### Finding the biaxial strain in its plane that gives ZnBi2Te4 (single layer) the wanted mean nearest-neighbour distance

The task is to find the biaxial strain in its plane that brings the mean nearest-neighbour distance of ZnBi2Te4 (single layer) to 2.966 Å, within 0.002 Å, using LDA in CP2K. The runs available to us cover 0, +1.2, +2.4 and +3.6 %, and nothing in between.

The first run, at 0 %, gives 2.942 Å. With the value too low, and given that stretching a crystal usually moves its atoms apart, the next setting to try is +2.4 %. It gives 2.967 Å. Here the result is inside the tolerance, and the search is done after two runs.